## Screening crystals that contain titanium for a chosen value of formation energy

Using PBEsol in Quantum ESPRESSO 7.5, we calculate the formation energy of 13 crystals that contain titanium one at a time until one reaches -0.53 eV/atom, within 0.10 eV/atom.

The following table gives the mean nearest-neighbour distance of every candidate, as found in earlier calculations.

```
candidate   structure  mean nearest-neighbour distance (Å)
HfTi2Pb3O9       Pmm2                               2.0226
TiCoCuPt         Pmmm                               2.5535
Hf2TiC3        I4/mmm                               2.2085
TiAlFe2       Heusler                               2.4933
Ti2NbVS8         Pmmm                               2.3426
TiTaIr4         F-43m                               2.6913
ZrHfTi2N4        P4mm                               2.1043
ZrTi2Pb3O9       Pmm2                               2.0171
BaTi2PbO6        Amm2                               2.0328
KLaTi2O6         Pmm2                               2.0859
CaTiCl5          C2/c                               2.4243
Ti3Mo           Fm-3m                               2.7468
HfTiCN            R3m                               2.1862
```

To decide which candidate to try, we rely on earlier results for crystals that contain titanium, in which those with a larger mean nearest-neighbour distance mostly also have a higher formation energy.

For the first candidate, ZrHfTi2N4, the calculation gives -1.91 eV/atom. The result is too low, so we pick CaTiCl5, which has a larger mean nearest-neighbour distance of 2.4243 Å. Its calculation gives -1.94 eV/atom. The result for CaTiCl5 moved away from the target, against the rule of thumb, so the mean nearest-neighbour distance is not all that counts. The search continues nonetheless. Since the result is below the target, we turn to a crystal with a larger mean nearest-neighbour distance, namely Ti3Mo (2.7468 Å). It gives 0.00 eV/atom. A linear estimate based on the last two results gives a mean nearest-neighbour distance of about 2.6587 Å, and TiTaIr4, with 2.6913 Å, is closest among the remaining candidates. Its result is -0.27 eV/atom. The linear estimate from the last two results is a mean nearest-neighbour distance of roughly 2.6379 Å. Among those left, TiCoCuPt, at 2.5535 Å, is nearest, and its calculation gives -0.49 eV/atom. This crystal satisfies the target of -0.53 eV/atom, which ends the search.